Matching a required Fermi velocity within a set of crystals of space group R-3m

Candidates: 15 crystals of space group R-3m. Wanted: a Fermi velocity of 3.3 ×10⁵ m/s, allowing 0.2 ×10⁵ m/s. Each is calculated in turn with PW91 in VASP. Structures were relaxed beforehand with PBE.

Candidates with their known mean atomic mass:

<table>
<tr><th>candidate</th><th>mean atomic mass (u)</th></tr>
<tr><td>RhRu</td><td>102.0</td></tr>
<tr><td>Hg2TeSe</td><td>151.9</td></tr>
<tr><td>Cd2TeSe</td><td>107.8</td></tr>
<tr><td>CuPt</td><td>129.3</td></tr>
<tr><td>AgAu</td><td>152.4</td></tr>
<tr><td>CoIr</td><td>125.6</td></tr>
<tr><td>GaInBi2</td><td>150.6</td></tr>
<tr><td>NbVC2</td><td>42.0</td></tr>
<tr><td>TaNbC2</td><td>74.5</td></tr>
<tr><td>FeNi</td><td>57.3</td></tr>
<tr><td>TiMoC2</td><td>42.0</td></tr>
<tr><td>HfNbC2</td><td>73.9</td></tr>
<tr><td>Zn2TeSe</td><td>84.3</td></tr>
<tr><td>TiVC2</td><td>30.7</td></tr>
<tr><td>Ti2C</td><td>35.9</td></tr>
</table>

Past results for crystals of space group R-3m: where the mean atomic mass is higher, the Fermi velocity is mostly higher too. Choosing candidates on that basis. Started with GaInBi2. Its Fermi velocity comes out at 9.1 ×10⁵ m/s. That is above the target. Moved to a lower mean atomic mass with FeNi, at 57.3 u. Result: 3.4 ×10⁵ m/s. Match found: this is the crystal that was looked for. Search closed.